Which of 8 crystals of three elements has a maximum zone-centre phonon frequency without LO shift of 191.5 cm⁻¹, within 20.0 cm⁻¹? The maximum zone-centre phonon frequency without LO shift is calculated for one candidate at a time, with SevenNet-l3i5 in SevenNet.

The table below gives the known mean atomic mass of every candidate.

\begin{tabular}{lrr}
\hline
candidate & structure & mean atomic mass (u) \\
\hline
TiIrO4 & I-4m2 & 50.68 \\
NbSiC2 & P-4m2 & 36.25 \\
CaZrO3 & P4mm & 35.86 \\
Eu2TeSe & R-3m & 127.62 \\
TaV3O8 & Cmmm & 38.48 \\
InAgO & P4/mmm & 79.56 \\
Na2PbO2 & I4/mmm & 57.04 \\
Sc2Sn2O7 & Fd-3m & 39.94 \\
\hline
\end{tabular}

Among crystals of three elements, a higher mean atomic mass mostly goes with a lower maximum zone-centre phonon frequency without LO shift, according to earlier results. The search made use of this.

The search begins with TiIrO4, which gives 617.7 cm⁻¹. The result is too high. The next crystal, Eu2TeSe, has a higher mean atomic mass of 127.62 u. It yields 109.0 cm⁻¹. This lies below the target. A lower mean atomic mass is needed. InAgO has 79.56 u and gives 218.1 cm⁻¹. Of the values computed in three runs, the one for InAgO (218.1 cm⁻¹) came closest. By those results and the search rule, the wanted crystal should have a mean atomic mass between 79.56 u and 127.62 u. No untried candidate falls there, so the search ends without a result.